Tuning the density of Sc2TiAgN4 (P-6m2) by biaxial strain in the (0001) plane

For Sc2TiAgN4 (P-6m2), the biaxial strain in the (0001) plane is varied until the density is within 0.01 g/cm³ of 4.67 g/cm³. The runs use revPBE in SIESTA. No runs can be made at settings other than -1.5, -1, -0.5 and 0 %.

The first run, at 0 %, gives 4.64 g/cm³. The value so far is too low. Since stretching a crystal usually lowers its density, the next setting is -1 %, which gives 4.69 g/cm³. The linear estimate from the last two runs is about -0.60 %. The closest setting that can be run is -0.5 %, and it gives 4.67 g/cm³. This is within the tolerance, and the search ends here.